# A crystal with a set electron affinity, sought among films with (010) faces that contain chlorine

Using PBEsol in GPAW, we calculate the electron affinity of one candidate after another from 16 films with (010) faces that contain chlorine until one comes within 0.2 eV of 1.1 eV. Earlier calculations give the mean nearest-neighbour distance for every candidate, as set out in the following table.

\begin{tabular}{lrrr}
\hline
candidate & crystal structure & film & mean nearest-neighbour distance (Å) \\
\hline
SiGe3Cl(010) & – & 13 Å, H-capped, Cl at the surface & 2.31 \\
RbK2Cl3(010) & Immm & 9.5 Å & 3.13 \\
Li4BrCl3(010) & C2/m & 9.1 Å & 2.45 \\
Sr2BrCl3(010) & – & 13 Å, Br at the surface & 2.87 \\
TlBiCl4(010) & Cmmm & 10.1 Å & 2.77 \\
Sr2Cl3F(010) & – & 13 Å, F at the surface & 2.70 \\
AgBi2S3Cl(010) & P2\_1/m & 4.0 Å & 2.47 \\
KNa2Cl3(010) & Immm & 11.8 Å & 2.84 \\
SrCl2(010) & – & 13 Å, Cl at the surface & 2.83 \\
Na2CdCl4(010) & Pbam & 17.7 Å & 2.63 \\
Sr2ICl3(010) & – & 13 Å, I at the surface & 2.91 \\
Si2Ge2Cl(010) & – & 13 Å, H-capped, Cl at the surface & 2.27 \\
RbK5Cl6(010) & C2/m & 13.4 Å & 3.07 \\
Si3GeCl(010) & – & 13 Å, H-capped, Cl at the surface & 2.26 \\
BaCl2(010) & Pnma & 9.4 Å & 3.01 \\
BaPCl(010) & Cc & 4.7 Å & 2.53 \\
\hline
\end{tabular}

For films with (010) faces that contain chlorine, previous results indicate that the electron affinity is mostly smaller where the mean nearest-neighbour distance is larger. The search makes use of this when choosing the next crystal. Starting with Si2Ge2Cl(010), we obtain an electron affinity of 5.3 eV. That is too high, so the next candidate is a crystal with a larger mean nearest-neighbour distance: BaCl2(010), whose mean nearest-neighbour distance is 3.01 Å. It gives 1.7 eV. From the last two results, a straight line suggests a mean nearest-neighbour distance of about 3.13 Å. The remaining candidate closest to this is RbK2Cl3(010) (3.13 Å), giving 1.2 eV. This is the crystal that was sought, so the search stops after three runs.